To find the biaxial strain in the (001) plane at which ZnNi (P4/mmm) has a density of states near the Fermi level of 0.302 states/eV per atom (within 0.002 states/eV per atom), I ran a series of PBEsol calculations in VASP 6.6.1. Runs are possible at 0, +1, +2 and +3 % and at no other settings.

At +2 %, the calculation gives 0.330 states/eV per atom.

The value is above the target. Since one point does not indicate the direction, I tried 0 % next, which gave 0.297 states/eV per atom.

Since the target is bracketed by 0 % and +2 %, I tried +1 %, which lies between them, and obtained 0.302 states/eV per atom.

This meets the target within the tolerance. The search is complete after three runs.

For reference, the table below lists all runs described above, in the order in which they were made.

| strain (%) | DOS within 0.2 eV of the Fermi level (states/eV per atom) |
|---|---|
| 2 | 0.330 |
| 0 | 0.297 |
| 1 | 0.302 |